**Screening crystals of three elements for a target shear modulus**

The task is to find, among 12 crystals of three elements, a crystal whose shear modulus is 40.4 GPa within 2.0 GPa. Each candidate is calculated in turn with MACE-MPA-0, using MACE.

For each candidate the volume per atom has been calculated before, and the values are listed in the table.

```
candidate,structure,volume per atom (Å³)
Co3Pd2Si10,C2/m,14.198
AlGa2P3,P3m1,20.940
NiIrSi2,Pmm2,12.643
ZrAlFe4,Pmma,13.573
MgCd3S4,P3m1,25.499
Ni3PdSi8,P4/mmm,14.202
MnCrO4,P2_1/m,10.621
Co2IrSi6,Immm,13.777
Fe3Ni4Pt,P4/mmm,11.972
Be2HgS3,P6_3mc,17.945
TiAl8Ir3,Cmmm,17.709
Ga4SbAs3,P-43m,25.148
```

Among crystals of three elements, a larger volume per atom has mostly gone with a lower shear modulus in earlier results, and this guides which candidate to try.

1. Take MgCd3S4 first. Its calculated shear modulus is 14.6 GPa.
2. Since the value is too low, we choose TiAl8Ir3, with a smaller volume per atom of 17.709 Å³, and obtain 58.5 GPa.
3. A straight line through the last two results puts the target at a volume per atom of about 20.921 Å³. Of the candidates left, AlGa2P3 (20.940 Å³) comes nearest, and it gives 41.8 GPa.

With this result we have found the crystal sought, and the search ends.